Which of 14 crystals of space group Pca2_1 reaches a minimum direct gap of 1.003 eV, within 0.200 eV? We answer this with r2SCAN in VASP, calculating one candidate at a time. From earlier calculations, the mean nearest-neighbour distance of every candidate is known:

| candidate | mean nearest-neighbour distance (Å) |
|---|---|
| HfO2 | 2.05 |
| PdSnS | 2.50 |
| HfSe2 | 2.64 |
| CoAsS | 2.28 |
| InAlN2 | 1.95 |
| ZrSe2 | 2.66 |
| GaAlN2 | 1.90 |
| ZrO2 | 2.07 |
| ZrS2 | 2.54 |
| BeSiN2 | 1.70 |
| ScAlN2 | 1.94 |
| HfS2 | 2.52 |
| AlBN2 | 1.67 |
| CdHgS2 | 2.55 |

This trend holds for crystals of space group Pca2_1 in earlier results: as the mean nearest-neighbour distance gets larger, the minimum direct gap mostly gets smaller. It guides which candidate comes next.

For ZrS2, the first candidate, the calculation yields 1.466 eV. Too high, so we choose HfSe2, whose mean nearest-neighbour distance is larger at 2.64 Å. Its result is 1.458 eV. Since the value is too high, we move to a larger mean nearest-neighbour distance and calculate ZrSe2 (2.66 Å), which yields 1.116 eV. That matches the target of 1.003 eV within the tolerance, and the search ends after three runs.